### Which biaxial strain in its plane gives Si3C5 (single layer) the wanted mean nearest-neighbour distance

I looked for the biaxial strain in its plane that brings the mean nearest-neighbour distance of Si3C5 (single layer) to 1.626 Å, within 0.001 Å, using Tersoff in LAMMPS and trying one setting after another. Runs are possible only at -1.6, -0.8, 0, +0.8 and +1.6 %, so that is the set of settings to choose from.

The first run, at −1.6 %, gave 1.613 Å.

Since the value was too low and stretching a crystal usually moves its atoms apart, the sensible next step was 0 %. It gave 1.626 Å. Since this lies within the tolerance, the search was complete after two runs.